**Tuning the band gap of ScAlN2 (P-4m2) through the biaxial strain in the (100) plane**

For ScAlN2 (P-4m2), the goal is a band gap of 4.48 eV within 0.01 eV, and GLLB-SC calculations in GPAW are used to find the biaxial strain in the (100) plane that achieves it. Before these calculations, the structures had been relaxed with PBEsol. Because the runs could be performed only at -0.75, 0, +0.75 and +1.5 %, the search for the wanted value is restricted to these settings.

The search opens with a run at 0 %, which gives 4.42 eV.

This is too low, and a single run does not show which way to go, so a second run is made at +1.5 %. It gives 4.48 eV.

The result falls within the tolerance, which ends the search after two runs.